The aim of this search is the share of Ga replaced by Sc that brings the lattice parameter a of AlGa3O6 (R3) to 5.04 Å within 0.01 Å. All runs use SevenNet-0+D3(BJ) in SevenNet 0.13.0. For this question I am limited to the settings 0, 33.3, 66.7 and 100 %, and I cannot place runs between them.

At 0 % I get 4.97 Å. First run: extreme setting, value too low. Remaining settings lie on one side. Run at 33.3 % gives 5.03 Å. This is within the tolerance, so I stopped the search after two runs.